### Search among crystals that contain silicon for a target longitudinal speed of sound

The task is to find which of 13 crystals that contain silicon has a longitudinal speed of sound of 5.777 km/s, to within 0.200 km/s. The longitudinal speed of sound is calculated for one candidate at a time with SevenNet-l3i5 in SevenNet 0.13.0.

The table below lists the volume per atom of every candidate, as obtained in earlier calculations.

| candidate | structure | volume per atom (Å³) |
|---|---|---|
| TiTaWSi6 | P2 | 14.1 |
| TiV3CoPd3Si4 | Pm | 13.9 |
| SiGeSn2 | P-4m2 | 28.0 |
| Si2GeSnO8 | Pm | 9.5 |
| TiSiO4 | Pmn2_1 | 9.3 |
| Y2SiGeO7 | Cm | 14.0 |
| Si3Ge11Sn2 | Pm | 24.5 |
| CoNiMoSi6 | I4mm | 14.0 |
| PtSi4 | Ccce | 15.8 |
| Si2Ge3SnN8 | Pm | 12.6 |
| TaNbIr4Mo2Si4 | Pm | 14.8 |
| CoNiSiGe | Pmm2 | 12.3 |
| Si3SnO8 | P2 | 8.9 |

The selection draws on earlier results for crystals that contain silicon, in which a larger volume per atom has mostly been accompanied by a lower longitudinal speed of sound.

We began with Si3Ge11Sn2, which gives 4.428 km/s. Next comes PtSi4, chosen for its smaller volume per atom of 15.8 Å³ because the last result was too low, and it yields 4.929 km/s. This is below the target, so a crystal with a smaller volume per atom was chosen next: Si2Ge3SnN8, whose volume per atom is 12.6 Å³. It gives 6.982 km/s. The straight line through the two latest results meets the target at a volume per atom of about 14.5 Å³. Among the remaining crystals TaNbIr4Mo2Si4, with 14.8 Å³, is closest, and its result is 4.929 km/s. The last two results, joined by a straight line, point to a volume per atom of about 13.9 Å³. TiV3CoPd3Si4, with 13.9 Å³, is the closest remaining candidate and gives 6.112 km/s. Since the value is too high, the search moves to a larger volume per atom and takes TiTaWSi6 (14.1 Å³), which yields 5.878 km/s. This crystal fits the target, and the search stops here.